Crystals of space group I4_1/a that contain hydrogen screened for a given formation energy

The task was to find which of 8 crystals of space group I4_1/a that contain hydrogen had a formation energy of −0.5365 eV/atom, within 0.0100 eV/atom. The formation energy was calculated with PBE in VASP 6.6.1 for one candidate at a time.

We started from the volume per atom of the candidates, which earlier calculations had already provided, as given below.

```
candidate  volume per atom (Å³)
HfV2H4                    8.205
Li4AsH                   15.108
Li4PH                    14.204
Li4HN                     9.644
ZrNb2H4                   9.837
ZrV2H4                    8.385
ZrCo2H4                   7.589
TiV2H4                    7.558
```

Previous results for crystals of space group I4_1/a that contain hydrogen pointed to a lower formation energy in those with a larger volume per atom, and this served as the guide for the search.

1. First, ZrNb2H4 was calculated, giving a formation energy of −0.3300 eV/atom.
2. The result was above the target, and we moved to a larger volume per atom with Li4AsH (15.108 Å³), which gave −0.5404 eV/atom.

This was the crystal we had been looking for, and the search ended there.